Crystals of space group C2/m: selection by formation energy

The search covers 10 crystals of space group C2/m, with the goal of a formation energy of −0.36 eV/atom to within 0.08 eV/atom. Candidates are calculated one by one with MACE-MPA-0 as implemented in MACE 0.3.16.

For each candidate, the mean nearest-neighbour distance has already been calculated. These values are given in the table that follows.

| candidate | mean nearest-neighbour distance (Å) |
|---|---|
| Cd2As2O7 | 1.816 |
| Co5Si3Ge2 | 2.350 |
| CuAg | 2.622 |
| Zn2P2O7 | 1.631 |
| Mg2TiB6 | 1.953 |
| Ta2Mo3 | 2.720 |
| TaWC | 2.143 |
| LiAu7O4 | 2.011 |
| ZrTiZn2O6 | 1.964 |
| NaAgO2 | 2.134 |

Earlier results for crystals of space group C2/m show that those with a larger mean nearest-neighbour distance mostly have a higher formation energy. This guides the choice of candidates.

1. The search begins with Co5Si3Ge2, and the calculation gives −0.27 eV/atom.
2. The result lies above the target, so the search turns to TaWC, whose mean nearest-neighbour distance of 2.143 Å is smaller. Its calculated value is −0.35 eV/atom.

This is close enough to the target of −0.36 eV/atom, and the search among the crystals ends here.